The task is to tune the biaxial strain in the (001) plane for Ba2NbFeO6 (P4/mmm) until its strain normal to the plane is -2.8 %, give or take 0.3 %. Each run is a PBE calculation in VASP 6.6.1. Only -3, -1.5, +1.5 and +3 % can be used as settings.

At +1.5 %, the first run gives -1.6 %. We try +3 % next, because the value is too high and a crystal that is stretched in a plane usually gets thinner across it. The run gives -3.0 %.

The tolerance is met, and no further run is needed. Interpolated between runs: -2.8 % at about +2.79 %.